## The share of Zr replaced by Hf that gives ZrO2 (P4_2/nmc) a chosen static permittivity

The question here is at which share of Zr replaced by Hf the static permittivity of ZrO2 (P4_2/nmc) reaches 86, within 5. It is answered with PBE calculations in VASP. For this question the available runs cover 0, 25, 50, 75 and 100 % only.

A first calculation at 25 % returns 104. That is above the target, but one run alone does not reveal the direction to take. A second run at 50 % yields 114. Since the step led away from the target, the next setting, 0 %, lies on the opposite side. It gives 84. This meets the target of 86 within the tolerance, and the search is complete. An interpolation between the runs places the exact value of 86 at roughly 2.5 %.

The following table gathers all of these runs in the order in which they were carried out.

| share replaced (%) | static relative permittivity |
|---|---|
| 25 | 104 |
| 50 | 114 |
| 0 | 84 |